### A hunt through crystals of four elements for a target maximum atomic spin moment

Out of 8 crystals of four elements, which one comes to a maximum atomic spin moment of 1.604 μB, within 0.070 μB? We check the candidates one after another with TPSS in VASP. These calculations start from structures that had already been relaxed with another method, LDA. The table below collects the density of states near the Fermi level of each candidate, taken from earlier calculations.

\begin{tabular}{lrr}
\hline
candidate & structure & DOS within 0.2 eV of the Fermi level (states/eV per atom) \\
\hline
TiFeIrRe & P4mm & 0.662 \\
TiFeNiRe & P4mm & 1.114 \\
La2MnRuO6 & Fm-3m & 0.257 \\
Sr2TiMnS6 & Fm-3m & 0.312 \\
Sr2TiMnSe6 & Fm-3m & 0.443 \\
SrHfFe2O6 & P4/mmm & 0.477 \\
SrFe2PbO6 & P4/mmm & 0.242 \\
SrZrFe2O6 & P4/mmm & 0.501 \\
\hline
\end{tabular}

Previous results give us a rule of thumb for crystals of four elements. When their density of states near the Fermi level is higher, their maximum atomic spin moment is mostly smaller, and this guides the choice. SrFe2PbO6 goes first, and its maximum atomic spin moment comes out at 2.774 μB. That is too high, so the next pick has a higher density of states near the Fermi level: TiFeIrRe, at 0.662 states/eV per atom. It gives 1.617 μB. With this result, the search is over: this is the crystal we wanted, found after two runs.